## Finding the biaxial strain in the (001) plane at which Mg3As2 (Pn-3m) reaches a target minimum direct gap

The task is to tune the biaxial strain in the (001) plane for Mg3As2 (Pn-3m) until its minimum direct gap is 2.17 eV, give or take 0.02 eV. Each run is a PBE0 calculation in VASP. The crystal structures were relaxed beforehand with r2SCAN. The setting is limited to a fixed set. It can take 0, +0.8, +1.6 and +2.4 %, and nothing in between.

First run: 0 %. Result: 2.27 eV.

The first run used the setting at one end of the range, and its value came out too high. Only settings on one side remain, so +0.8 % is next. It gives 2.18 eV.

The result lies within the tolerance, so the search is over.